Reaching a set width of the top valence band in MoTe2 (P6_3/mmc) by adjusting the biaxial strain in the plane normal to [001]

Which biaxial strain in the plane normal to [001] brings the width of the top valence band of MoTe2 (P6_3/mmc) to 1.50 eV, give or take 0.02 eV? The answer comes from PBEsol calculations in the unnamed plane-wave code. No values are stored for settings other than 0, +1.2, +1.8 and +2.4 %.

Starting at +1.2 % gives a value of 1.35 eV.

At this point the value is too low. To find out which way to go, a run at 0 % is added, and it gives 1.19 eV.

By a linear estimate from the last two runs, the target lies at about +2.32 %. Running at +2.4 %, the nearest available setting, gives 1.49 eV.

That result is close enough to 1.50 eV, and the search stops after three runs.

The table below lists every run described above, in the order in which they were made.

\begin{tabular}{lr}
\hline
strain (\%) & top valence band width (eV) \\
\hline
1.2 & 1.35 \\
0 & 1.19 \\
2.4 & 1.49 \\
\hline
\end{tabular}